The question is at what pressure the maximum atomic spin moment of MnNi2Ge (Heusler) equals 3.22 μB, give or take 0.01 μB. Each run is a PBE calculation in GPAW. Calculations can be done at 0, 2.5, 5, 7.5 and 10 GPa and at no other setting.

Run one is at 0 GPa and yields 3.34 μB. We started at the end of the range, and the result came out too high. That leaves settings on one side only. Next is 2.5 GPa, which gives 3.31 μB.

Drawing a straight line through the last two results gives roughly 10.0 GPa. The nearest setting we can use is 10 GPa, and it gives 3.22 μB. The search ends at 10 GPa, where 3.22 μB is close enough to 3.22 μB.